Screening of bismuth-doped crystals for a target maximum gap near the Fermi level

The task is to find which of 11 bismuth-doped crystals has a maximum gap near the Fermi level of 0.40 eV, within 0.07 eV. The maximum gap near the Fermi level is calculated for one candidate at a time with r2SCAN in VASP 6.6.1.

Values of distance to the site's neighbours for each candidate, from earlier calculations, are listed below.

| candidate | crystal structure | defect | mean distance to neighbours (Å) |
|---|---|---|---|
| Zn4GeSnO8 | F-43m | Bi-doped, cell of 28 atoms | 2.32 |
| MgZnO2 | R-3m | Bi-doped, cell of 32 atoms | 2.34 |
| Sr3GeO5 | P-43m | Bi-doped, cell of 36 atoms | 2.09 |
| CdTe | P3_121 | Bi-doped, cell of 24 atoms | 2.86 |
| SnSiO4 | P2_1 | Bi-doped, cell of 24 atoms | 2.21 |
| ZrGeO4 | I4_1/a | Bi-doped, cell of 24 atoms | 2.10 |
| CdAs2 | I4_122 | Bi-doped, cell of 24 atoms | 2.83 |
| Hf3N4 | I-43d | Bi-doped, cell of 28 atoms | 2.45 |
| CdPbSe2 | P6_3mc | Bi-doped, cell of 32 atoms | 2.77 |
| Si4Sn | C2/m | Bi-doped, cell of 30 atoms | 2.69 |
| YHSe | P-6m2 | Bi-doped, cell of 24 atoms | 3.04 |

For bismuth-doped crystals, earlier results indicate that a larger distance to the site's neighbours mostly goes with a smaller maximum gap near the Fermi level. The next candidate is chosen on this basis.

1. First run: Bi-doped CdAs2, with a maximum gap near the Fermi level of 0.49 eV.
2. Since the value is above the target, Bi-doped CdTe is chosen next for its larger distance to the site's neighbours of 2.86 Å. It yields 0.33 eV.

With 0.33 eV, Bi-doped CdTe meets the target. No further candidates are calculated.